**Finding the strain along [0001] under uniaxial stress that gives B2SbP (R3m) a chosen uniaxial stress**

Our target is a uniaxial stress of 4.5 GPa for B2SbP (R3m), with a tolerance of 0.9 GPa. The setting we vary is the strain along [0001] under uniaxial stress, and each run uses PBEsol in Quantum ESPRESSO. The available settings are -3, -1.5, +1.5 and +3 %. Calculations at any other setting cannot be requested.

The first run, at +3 %, gives 8.7 GPa.

So far the result is too high, and more stretching needs more tensile stress. The search therefore moves to -1.5 %, on the side that corrects this, and obtains -4.8 GPa.

The linear estimate from the last two runs is about +1.6 %, so the next run is at +1.5 %, the nearest available setting. It gives 4.5 GPa.

That is close enough to 4.5 GPa to fall within the tolerance, and the search stops after three runs.